The aim was to find which of 9 crystals of space group F222 has a mean nearest-neighbour distance of 2.65 Å to within 0.01 Å. Candidates were calculated one after another with UPET 0.3.1 at the PET-OMat-S level.

Values of the mean atomic mass, available for all candidates beforehand, are collected below.

| candidate | mean atomic mass (u) |
|---|---|
| VMoSi2Ge2 | 58.05 |
| SrYCo4C4 | 46.03 |
| TiMoSi2Ge2 | 57.54 |
| InAgAu2 | 154.16 |
| TiNbGe4 | 71.88 |
| ZrNbSi4 | 49.41 |
| HfCoNiSi2 | 70.46 |
| ZrHfSi4 | 63.68 |
| TiVGe4 | 64.89 |

Earlier results for crystals of space group F222 show that those with a higher mean atomic mass mostly have a larger mean nearest-neighbour distance. This trend was used to guide the choice of candidates.

For TiMoSi2Ge2, the first candidate, the mean nearest-neighbour distance was calculated as 2.56 Å. As the value was too low, HfCoNiSi2 was taken next because of its higher mean atomic mass of 70.46 u. A value of 2.37 Å was obtained. The result for HfCoNiSi2 moved away from the target, contrary to the rule of thumb, which indicates that the mean atomic mass is not the only factor. The search was nevertheless continued. Since the value fell short of the target, TiNbGe4, with a higher mean atomic mass of 71.88 u, was calculated next, yielding 2.65 Å. Agreement within the tolerance was thereby obtained, and the search among the crystals was ended after three runs.